We looked for the strain along [110] under uniaxial stress that brings the uniaxial stress of SiC (zinc blende) to 8.62 GPa (tolerance 1.00 GPa), calculating with Vashishta in LAMMPS. Calculations can only be run at the following settings: -3, -1.5, +1.5 and +3 %.

The first run, at -1.5 %, gives -5.16 GPa. At this stage the value is too low. Given that more stretching needs more tensile stress, the next setting is +1.5 %, at 4.83 GPa. Drawing a straight line through the last two results suggests about +2.6 %. The nearest setting we can use is +3 %, giving 9.27 GPa. Close enough to 8.62 GPa, so the search is complete.